# Going through crystals that contain phosphorus to match a density

Which of 11 crystals that contain phosphorus has a density of 5.4 g/cm³, within 0.1 g/cm³? To find out, we run PET-MAD-S 1.6 calculations in UPET, one candidate per run.

Each candidate comes with a known mean atomic mass:

| candidate | mean atomic mass (u) |
|---|---|
| Al4AsP3 (P-43m) | 34 |
| Ga2InBP4 (P3m1) | 49 |
| Al2GaIn2B3P8 (Pm) | 40 |
| Al2InAsP4 (P3m1) | 46 |
| Al3GaBi2SbP (Cm) | 90 |
| Al4Sb3P (Cm) | 63 |
| NbP (I4_1md) | 62 |
| Nb5P6 (P6_3/mcm) | 59 |
| AlGa2P3 (P6_3mc) | 43 |
| Ga3SbAsP (Cm) | 73 |
| Pb2AsPS6 (C2/m) | 71 |

Because earlier results for crystals that contain phosphorus show a higher mean atomic mass mostly paired with a higher density, the mean atomic mass guides which candidate to try. The first candidate is Al2GaIn2B3P8, and it gives 3.7 g/cm³. Below the target. Next is Al4Sb3P, whose mean atomic mass is higher at 63 u, giving 3.9 g/cm³. The result lies below the target. The next candidate therefore has a higher mean atomic mass, namely Al3GaBi2SbP at 90 u, and gives 5.3 g/cm³. Here we have it: this crystal is the one we wanted.